## Finding the biaxial strain in the (001) plane that gives Ni (fcc) the wanted density

The question is simple to state: what biaxial strain in the (001) plane gives Ni (fcc) a density of 8.90 g/cm³, to within 0.01 g/cm³? Calculations with PBE in Quantum ESPRESSO provide the answer. For this question, I am limited to -1.5, -0.75, 0, +0.75 and +1.5 %.

I begin at 0 %, which gives 8.96 g/cm³.

My result is too high at this point. Since stretching a crystal usually lowers its density, the next setting should be +0.75 %. It gives 8.90 g/cm³.

This result lies within the tolerance of the target value, so no further run is needed.